**Looking through crystals that contain tellurium for a given band gap**

Among 14 crystals that contain tellurium, I searched for one with a band gap of 3.4 eV, within 0.1 eV. The calculations used HSE06 in VASP 6.6.1, one candidate per run. I took structures that had already been relaxed with r2SCAN.

The mean atomic mass is already known for each candidate. Here it is:

```
candidate    structure  mean atomic mass (u)
CdAg2SiTe4         I-4                   108
Cd5Hg3Te8           Pm                   137
ZnHg3Te4          Cmmm                   147
SnTe          P6_3/mmc                   123
ZnSnTe2           R-3m                   110
Hg3Te2Se          Imm2                   156
MgZnCd2Te4        Amm2                   103
Na6SbPTe8         Amm2                    82
Cu3SbTe4         I-42m                   103
CuTeCN          P6_3mc                    54
Mg2TeS           I-42d                    52
In3AgAs2Te2      P-4m2                   107
Mg2ZnCdTe4        P3m1                    92
Zn3Te2S           P3m1                    81
```

I went by a trend seen in earlier results for crystals that contain tellurium. Those with a higher mean atomic mass mostly have a smaller band gap.

1. I started with ZnHg3Te4, which gives 0.0 eV.
2. Too low, so I picked Mg2TeS, whose mean atomic mass is lower at 52 u. Its result is 3.4 eV.

This is the one. The search among the crystals stops here.